**Search over biaxial strain in the (001) plane for a target in-plane stress in CdO (rock salt)**

For CdO (rock salt), we look for the biaxial strain in the (001) plane that gives an in-plane stress of 1.90 GPa within 0.50 GPa, using r2SCAN calculations in VASP. We restrict the calculations to the settings -2, -1, +1 and +2 %, since the setup admits no others.

At −2 %, the first calculation yields −5.26 GPa. So far the value is too low. We know that more stretching needs more tensile stress. The next run therefore uses −1 % and returns −2.44 GPa.

The last two runs define a line that meets the target at roughly +0.5 %. We take the nearest setting, +1 %, and get 2.09 GPa. With this result inside the tolerance around the target of 1.90 GPa, the search concludes after three runs.